## Searching crystals of space group P4/nmm for a target density

Among 11 crystals of space group P4/nmm, we search for a density of 4.489 g/cm³, with a tolerance of 0.200 g/cm³. The density is calculated for one candidate after another, with PBEsol in VASP.

The following table lists the mean atomic mass of the candidates, which is already known.

<table>
<tr><th>candidate</th><th>mean atomic mass (u)</th></tr>
<tr><td>LiAl2Cd2</td><td>57.14</td></tr>
<tr><td>MoSeO</td><td>63.64</td></tr>
<tr><td>YFeSi</td><td>57.61</td></tr>
<tr><td>LiZr</td><td>49.08</td></tr>
<tr><td>TiWSi4</td><td>57.34</td></tr>
<tr><td>NaMnAs</td><td>50.95</td></tr>
<tr><td>KZnBi</td><td>104.49</td></tr>
<tr><td>InNiPd</td><td>93.31</td></tr>
<tr><td>LaGaRu</td><td>103.23</td></tr>
<tr><td>LiAlSi</td><td>20.67</td></tr>
<tr><td>LiMgBi</td><td>80.08</td></tr>
</table>

Earlier results for crystals of space group P4/nmm show a trend. Those with a higher mean atomic mass mostly have a higher density. I used this to choose the next candidate. Our first candidate is InNiPd, with a calculated density of 9.909 g/cm³. The result is above the target. The next candidate should have a lower mean atomic mass. We choose LiAlSi, at 20.67 u. It gives 1.967 g/cm³. A linear estimate from the last two results gives a mean atomic mass of about 43.74 u. LiZr is the closest of the remaining candidates, with 49.08 u. It gives 3.900 g/cm³. A straight line through the last two results puts the target at a mean atomic mass of about 57.74 u. Of the crystals left, YFeSi comes closest, at 57.61 u. It gives 5.583 g/cm³. The last two results give a linear estimate of about 52.07 u for the mean atomic mass. Among those left, NaMnAs is nearest, at 50.95 u. It gives 4.451 g/cm³. The value is close enough to 4.489 g/cm³. This crystal is the answer.